Biaxial strain in the (001) plane required for a target band gap in CsPbF3 (cubic perovskite)

At which biaxial strain in the (001) plane does CsPbF3 (cubic perovskite) have a band gap of 2.80 eV, within 0.01 eV? This is determined with PBE calculations in GPAW 26.7.0. The available settings are limited to -1.5, -0.75, 0, +0.75 and +1.5 %. No other values can be run.

The first run, at 0 %, gives 2.88 eV.

The value is above target. To find the direction, the next run is at +1.5 %: 2.93 eV.

A straight line through the last two runs reaches the target near -2.40 %. The nearest available setting, -1.5 %, gives 2.71 eV.

The runs at -1.5 % and 0 % bracket the target. At -0.75 %, between them, the result is 2.80 eV.

The target is met within the tolerance, which ends the search.